Objective: find the share of Zn replaced by Cd at which the Poisson's ratio of LiZnAs (half-Heusler) reaches 0.223 within 0.002. Each run is a PET-OMAD-S calculation in UPET. Runs are available only at the following settings: 0, 25, 50, 75 and 100 %.

The first run is made at 100 % and gives 0.255. The initial run, at the outermost available setting, gave a value that is too high. One side of the range is left. 75 % is tried next and yields 0.238. Assuming a linear dependence between the last two runs gives 53 %. The closest setting available, 50 %, yields 0.232.

The last step went in the right direction but not far enough. The next run is at 0 %, further on, and gives 0.210. A straight line through the last two runs reaches the target at about 30 %. The nearest available setting is 25 %, which gives 0.223. At 25 %, with 0.223, the condition is fulfilled, and the search ends after five runs.